The aim is to find, among 9 films with (110) faces that contain antimony, a crystal whose surface energy is within 0.04 J/m² of 0.54 J/m². Each candidate is calculated in turn with PBEsol in GPAW 26.7.0. The mean nearest-neighbour distance of each candidate, known from earlier calculations, is listed below.

| candidate | crystal structure | film | mean nearest-neighbour distance (Å) |
|---|---|---|---|
| CoSbO4(110) | Imma | 4.2 Å | 1.8636 |
| Ge2Sb2Te5(110) | P-1 | 10.1 Å | 2.7985 |
| TiFeSb(110) | half-Heusler | 4.2 Å | 2.2002 |
| MnNi2Sb(110) | Heusler | 8.4 Å | 2.4985 |
| ZnSnSb2(110) | I-42d | 4.5 Å | 2.6498 |
| ScPdSb(110) | half-Heusler | 11.1 Å | 2.6618 |
| InSb(110) | zinc blende | 9.2 Å | 2.8045 |
| GaSb(110) | zinc blende | 13.0 Å | 2.6382 |
| AlSb(110) | zinc blende | 13.1 Å | 2.6542 |

For films with (110) faces that contain antimony, earlier results indicate that the surface energy is mostly lower where the mean nearest-neighbour distance is larger. This guides the choice.

We start with MnNi2Sb(110), whose surface energy comes out as 1.17 J/m². A larger mean nearest-neighbour distance should lower the result, so InSb(110) (2.8045 Å) is calculated next, giving 0.44 J/m². From the last two results, a straight line suggests a mean nearest-neighbour distance of about 2.7626 Å. Ge2Sb2Te5(110), with 2.7985 Å, is nearest among the rest and gives 0.24 J/m². The result for Ge2Sb2Te5(110) runs against the rule of thumb and lies further from the target, so more than the mean nearest-neighbour distance matters. We continue. A smaller mean nearest-neighbour distance should raise the result, so GaSb(110) (2.6382 Å) is calculated next, giving 0.56 J/m². The search therefore ends here, with this crystal as the one sought.